We are looking for a crystal among 13 crystals that contain caesium with a band gap of 8.98 eV, give or take 0.30 eV. Each candidate is calculated in turn with HSE03 in VASP 6.6.1. The structures used here come from an earlier relaxation with r2SCAN. Known mean atomic mass of the candidates:

| candidate | structure | mean atomic mass (u) |
|---|---|---|
| Cs4CdNi3F12 | R-3m | 52.41 |
| CsCdF3 | cubic perovskite | 60.46 |
| Cs4Ni3HgF12 | R-3m | 56.81 |
| CsZnF3 | cubic perovskite | 51.06 |
| CsCoCl3 | P6_3/mmc | 59.64 |
| Cs2PdI6 | I4/mmm | 125.96 |
| CsMgF3 | cubic perovskite | 42.84 |
| CsScSe2 | R-3m | 83.95 |
| CsCaF3 | cubic perovskite | 46.00 |
| CsYSe2 | R-3m | 94.94 |
| CsMgCl3 | P6_3/mmc | 52.71 |
| CsLaSe2 | R-3m | 107.44 |
| Cs4MnNi3F12 | R-3m | 49.53 |

Earlier results for crystals that contain caesium show that those with a higher mean atomic mass mostly have a smaller band gap. We use that to pick the next candidate.

The first candidate is Cs2PdI6, and its band gap comes out as 1.11 eV. The result is below the target, so we move to a lower mean atomic mass and try CsMgF3, at 42.84 u. It gives 8.76 eV. This crystal meets the target of 8.98 eV within the tolerance, and the search ends.